## Searching crystals that contain scandium for a target band gap

The aim is to find, among 9 crystals that contain scandium, one with a band gap of 2.77 eV (tolerance 0.10 eV). Candidates are calculated one by one using LDA in GPAW. All structures were relaxed with r2SCAN in an earlier step, and were not relaxed again for these calculations.

Known values of mean atomic mass for all candidates:

```
candidate           mean atomic mass (u)
Sc2GeS4 (I4/mmm)                   41.54
Sc2AlIn3N6 (Pm)                    45.45
YScAl2As4 (I4/mmm)                 60.94
YScNb2O8 (P2)                      37.31
ScGaO3 (P6_3/mmc)                  32.54
Sc4ZnCdO8 (F-43m)                  34.69
Sc5InN6 (C2/m)                     35.30
KScSiO4 (P6_3)                     25.16
ScIn3N4 (P-43m)                    55.68
```

Earlier work on crystals that contain scandium suggests that their mean atomic masses and band gaps mostly move in opposite directions, a higher mean atomic mass going with a smaller band gap. That guided the selection here.

First candidate: ScIn3N4, 1.11 eV.

To bring the value up, a candidate with a lower mean atomic mass is needed. Sc2GeS4, whose mean atomic mass is 41.54 u, gives 0.00 eV.

Contrary to the rule of thumb, Sc2GeS4 ended up further from the target. Evidently mean atomic mass is not all that counts. The search goes on. To bring the value up, a candidate with a lower mean atomic mass is needed. KScSiO4, whose mean atomic mass is 25.16 u, gives 4.09 eV.

Taking the last two results as points on a straight line places the target at a mean atomic mass near 30.45 u. With 32.54 u, ScGaO3 is the nearest remaining candidate. It gives 2.74 eV.

The search ends with this crystal, whose result is within the tolerance.